Finding a target substitution energy among gold-doped crystals

We search 13 gold-doped crystals for a substitution energy of 6.09 eV within 0.10 eV, running PET-OMAD-S in UPET 0.3.1 on one candidate after another. Earlier calculations supply the distance to the site's neighbours for every candidate. The table collects these values.

| candidate | crystal structure | defect | mean distance to neighbours (Å) |
|---|---|---|---|
| PtSb | NiAs type | Au-doped, cell of 32 atoms | 2.81 |
| NiPtIr2Si4 | Pm | Au-doped, cell of 32 atoms | 2.63 |
| NiPdSi2 | P2_1/m | Au-doped, cell of 32 atoms | 2.65 |
| Ti2Ag | I4/mmm | Au-doped, cell of 27 atoms | 2.88 |
| HfN | rock salt | Au-doped, cell of 54 atoms | 2.41 |
| Cu2ZnSnS4 | I-4 | Au-doped, cell of 32 atoms | 2.43 |
| Y2CoAgSb2 | R3m | Au-doped, cell of 24 atoms | 2.88 |
| PdPt | R-3m | Au-doped, cell of 32 atoms | 2.77 |
| Mg2AgPd | Cmmm | Au-doped, +1.2% biaxial strain in the (110) plane, cell of 32 atoms | 3.04 |
| Cu3HgC | R-3m | Au-doped, cell of 35 atoms | 2.74 |
| CdP2 | Pna2_1 | Au-doped, cell of 24 atoms | 2.43 |
| HgSn2Pb3Se6 | P-1 | Au-doped, cell of 36 atoms | 2.92 |
| Ag2SiTe3 | Cmc2_1 | Au-doped, cell of 36 atoms | 2.72 |

The choice draws on earlier results for gold-doped crystals: where the distance to the site's neighbours is larger, the substitution energy is mostly lower.

First, Au-doped PtSb yields 0.82 eV. The result falls short of the target. We move to a smaller distance to the site's neighbours and take Au-doped HfN (2.41 Å), which yields 6.14 eV. The result lies within the tolerance, so this is the crystal we look for, found after two runs.